Here the search is over 12 crystals that contain cadmium for a maximum zone-centre phonon frequency without LO shift of 604.4 cm⁻¹, allowing 20.0 cm⁻¹. The calculations are done one at a time with MACE-MPA-0 in MACE. For each candidate we already have the bulk modulus from earlier calculations:

```
candidate   structure  bulk modulus (GPa)
Cd2Hg2TeS3       P3m1               41.33
CdCo6Ge6       P6/mmm              158.34
Zn5CdSe3S3       P3m1               58.22
MgZn2CdS4          Cm               60.96
HfCdAs2O8       I-4m2              134.81
MgZn2CdTe4       P3m1               39.79
CaTiCd4Sb4       P2/m               42.87
Cd3Hg2Te5         R3m               34.54
ZnCdCu2O4          Cm              107.14
CaZn5CdCo5       P3m1               90.55
CdPdO2           Pmna              122.37
Al2Cd3O6          R3m              125.56
```

Earlier results show that, for crystals that contain cadmium, those with a higher bulk modulus mostly have a higher maximum zone-centre phonon frequency without LO shift. The choice of candidates follows this. I started with Zn5CdSe3S3, whose maximum zone-centre phonon frequency without LO shift comes out as 308.2 cm⁻¹. This is too low. Going to a higher bulk modulus leads to CdPdO2, at 122.37 GPa, which gives 539.7 cm⁻¹. From a straight line through the two most recent results, the target should sit at a bulk modulus of about 140.30 GPa. The best match left is HfCdAs2O8 at 134.81 GPa, giving 847.0 cm⁻¹. A linear estimate based on the last two results points to a bulk modulus of around 124.99 GPa. I took Al2Cd3O6, whose bulk modulus of 125.56 GPa is closest, and got 607.2 cm⁻¹. With this result the crystal counts as a match for 604.4 cm⁻¹, and no further candidates need to be checked.